## Which pressure gives ZrGe2SnO6 (R3m) the wanted lattice parameter c

To find the pressure at which the lattice parameter c of ZrGe2SnO6 (R3m) is 13.925 Å, within 0.040 Å, I ran a series of calculations with LDA in CP2K. The settings open to us are 0, 3, 6 and 9 GPa, and no other values can be run.

The first setting was 0 GPa, with a result of 14.432 Å. The value so far was too high, and since pressure usually shortens the lattice parameters, the next setting had to lie on the side that corrects this. I chose 3 GPa, which gave 14.195 Å. From a linear estimate based on the last two runs, the target should lie near 6.4 GPa, so I went to the nearest available setting, 6 GPa, and got 13.953 Å. Since this lies within the tolerance, the search was complete after three runs.